For TiSnPb2O6 (P4/mmm), we search for the pressure that brings the volume per atom to 12.6 Å³. A result within 0.1 Å³ counts as a match. The method is PBE, and the program is CP2K 2026.2. Only the following settings are possible for the runs: 0, 3, 6 and 12 GPa.

The first result, at 0 GPa, is 13.5 Å³. It is known that pressure lowers the volume per atom. The current value is too high, so the next setting was 3 GPa. This run gave 13.2 Å³. The direction was right, but the step was too small. A run at 6 GPa, further along, gives 13.0 Å³. A straight line through the last two runs reaches the target at about 12.0 GPa. The nearest setting we can use is 12 GPa. It gives 12.6 Å³. So the target of 12.6 Å³ is met within the tolerance. It took four runs.